Calculations with PBEsol in GPAW search 10 crystals of space group Amm2 that contain germanium for a density of 8.699 g/cm³, within 0.300 g/cm³, one candidate at a time. Each candidate's mean atomic mass is known in advance, as the following table shows.

| candidate | mean atomic mass (u) |
|---|---|
| Ti2Pd3WGe3 | 91 |
| TiGeO3 | 34 |
| W2SiGe3 | 102 |
| WMoSiGe3 | 88 |
| TaWSi2Ge2 | 94 |
| GePbH8 | 29 |
| Ag4SiGeSb4 | 102 |
| Ca2AgGe | 65 |
| NiIrGe | 108 |
| NiPd5Ge3 | 90 |

The search draws on a trend among crystals of space group Amm2 that contain germanium: in earlier results, those with a higher mean atomic mass mostly show a higher density. The search starts with Ca2AgGe, whose density comes out at 4.357 g/cm³. The value lies below the target, and W2SiGe3, with a higher mean atomic mass of 102 u, comes next. The calculation yields 11.671 g/cm³. From the last two results, a linear estimate places the target at a mean atomic mass of about 87 u. We choose WMoSiGe3, whose mean atomic mass of 88 u is nearest, and obtain 10.036 g/cm³. The search finds no crystal that meets the target. Its rule and the data collected so far limit the mean atomic mass of the wanted crystal to the range from 65 u to 88 u, but the list of untried candidates contains none in that range. WMoSiGe3 gives the nearest value, 10.036 g/cm³.